A minimum direct gap to order: choosing from crystals of two elements

The task: find among 10 crystals of two elements one whose minimum direct gap is 1.9 eV, within 0.1 eV. I worked through the candidates one at a time with rSCAN in GPAW. I used crystal structures that had already been relaxed with rev-vdW-DF2.

The mean atomic mass is already known for all candidates, as listed here:

| candidate | structure | mean atomic mass (u) |
|---|---|---|
| GaTe | P6_3/mmc | 99 |
| SeBr | Aea2 | 79 |
| BN | wurtzite | 12 |
| SnC | P6_3/mmc | 65 |
| MoS2 | P6_3/mmc | 53 |
| GeO | Pnma | 44 |
| PbI2 | Cmce | 154 |
| Ge3Cl8 | P2_1/c | 46 |
| AlN | P-6m2 | 20 |
| GaN | P-6m2 | 42 |

To pick the next candidate, I leaned on a pattern seen in earlier results for crystals of two elements: where the mean atomic mass is higher, the minimum direct gap is mostly smaller.

The search opens with SeBr, whose minimum direct gap turns out to be 1.5 eV.

That is too low, so next comes a crystal with a lower mean atomic mass: MoS2, with 53 u. It gives 1.7 eV.

Drawing a straight line through the last two results, I expect the target near a mean atomic mass of 27 u. The closest candidate left is AlN, at 20 u, which gives 2.3 eV.

A linear estimate points to a mean atomic mass of roughly 42 u. Among the remaining crystals, GaN is closest at 42 u, and its result is 2.1 eV.

That is too high, so next comes a crystal with a higher mean atomic mass: Ge3Cl8, with 46 u. It gives 1.9 eV.

With this, the search is over: this crystal is the one I was after.